# Looking through crystals of space group R-3m for a given density

This entry searches 11 crystals of space group R-3m for one with a density of 4.87 g/cm³, allowing 0.20 g/cm³. I calculate candidates in turn with rVV10, using VASP.

The mean atomic mass of each candidate is already known and is listed below.

| candidate | mean atomic mass (u) |
|---|---|
| Ta2Si4C5 | 48.57 |
| Al4C3 | 20.57 |
| CdCl2 | 61.10 |
| GeI2 | 108.81 |
| NaGaO2 | 31.18 |
| Hg2SeS | 128.05 |
| KYS2 | 48.03 |
| HfGeN2 | 69.78 |
| GeTe | 100.11 |
| Sb2TeSe2 | 105.81 |
| Ta2Al3Pt | 106.32 |

Among crystals of space group R-3m, the mean atomic mass and the density have mostly risen together in earlier results: where the mean atomic mass is higher, the density is usually higher. The search uses this as a guide.

I start with Ta2Si4C5, which gives 6.95 g/cm³. The result is above the target. I turn to a crystal with a lower mean atomic mass, Al4C3 (20.57 u), which gives 2.91 g/cm³. A straight line through the last two results puts the target at a mean atomic mass of about 34.15 u. Of those left, NaGaO2 comes nearest (31.18 u). It gives 4.82 g/cm³. This is the crystal that was looked for, so the search ends here.